The biaxial strain in the (001) plane at which the Fermi velocity of Cu3Rh (Cmmm) reaches 3.84 ×10⁵ m/s, within 0.01 ×10⁵ m/s, is determined from calculations with LDA in FLEUR. The structures used here were obtained from a previous relaxation with PBEsol. Only the settings -1.5, -0.75, 0, +0.75 and +1.5 % could be sampled in the runs.

At 0 %, a value of 3.91 ×10⁵ m/s is obtained. This value is too high. Since a single run does not show in which direction the setting must be changed, a second calculation is performed at -1.5 %, which gives 3.98 ×10⁵ m/s.

A linear estimate from the last two runs places the target at about +1.50 %. The calculation is therefore performed at +1.5 %, the closest available setting, and yields 3.84 ×10⁵ m/s. The target value, 3.84 ×10⁵ m/s, is thus reached within the tolerance, and the search was stopped.

In the following table, every run described above is reported in the order of execution.

| strain (%) | mean Fermi velocity (×10⁵ m/s) |
|---|---|
| 0 | 3.91 |
| -1.5 | 3.98 |
| 1.5 | 3.84 |